# Setting the mean nearest-neighbour distance of Ru (hcp) by adjusting the shear strain between [1-100] and [0001]

At which shear strain between [1-100] and [0001] does the mean nearest-neighbour distance of Ru (hcp) come to 2.6456 Å, within 0.0030 Å? This is determined here with BEEF-vdW calculations carried out in VASP 6.6.1. For this question, the available settings are 0, +1.12, +2.25 and +3.38 %. Runs at any setting in between cannot be made.

At +3.38 %, the first run gives a value of 2.6261 Å.

With the first run at an extreme setting and its value too low, all remaining choices lay on one side. Of these, +2.25 % was taken next. Its result was 2.6395 Å.

The last step went in the right direction but not far enough, so the next run is made further on, at +1.12 %. It gives 2.6532 Å.

No available setting meets the target. The neighbouring settings +1.12 % and +2.25 % give results on either side of 2.6456 Å, but both lie outside the tolerance. Of the two, +2.25 % comes closer, with 2.6395 Å, and a linear interpolation between them places the target at about +1.7 %.

Each of the runs mentioned above is listed in the table that follows, in the order of calculation.

| strain (%) | mean nearest-neighbour distance (Å) |
|---|---|
| 3.38 | 2.6261 |
| 2.25 | 2.6395 |
| 1.12 | 2.6532 |